The question is which of 12 crystals that contain sodium has a longitudinal speed of sound of 7.027 km/s, within 0.200 km/s. We calculate the longitudinal speed of sound one candidate at a time with PBE in VASP. For each candidate, the volume per atom from earlier calculations is listed below.

| candidate | structure | volume per atom (Å³) |
|---|---|---|
| NaYS2 | R-3m | 22.94 |
| K2Na2PBr | P4mm | 31.68 |
| Na2NbSbO6 | Fm-3m | 12.44 |
| NaLaPI | P4/mmm | 30.37 |
| NaLiPtH4 | I-4m2 | 11.61 |
| NaLiS | half-Heusler | 19.93 |
| KNaTa2O6 | P4/mmm | 12.84 |
| Na4ClF3 | Pm-3m | 16.08 |
| Na6SbPS8 | P-4 | 23.03 |
| Na6BiSbO8 | P2 | 13.21 |
| Na3LiBr3Cl | R3m | 31.85 |
| NaLiSiH6 | F-43m | 9.76 |

For crystals that contain sodium, earlier results point to a trend: as the volume per atom goes up, the longitudinal speed of sound mostly goes down. So a larger volume per atom suggests a lower longitudinal speed of sound, and we pick accordingly.

For the first candidate, Na6SbPS8, the longitudinal speed of sound is 3.839 km/s. We fell short, so the next pick has a smaller volume per atom. That is NaLiPtH4, with 11.61 Å³, giving 2.978 km/s. NaLiPtH4 moved us further from the target, contrary to the rule of thumb. So volume per atom alone does not decide it, and we continue. We fell short, so the next pick has a smaller volume per atom. That is NaLiSiH6, with 9.76 Å³, giving 6.898 km/s. That matches the target of 7.027 km/s, and the search ends with this crystal.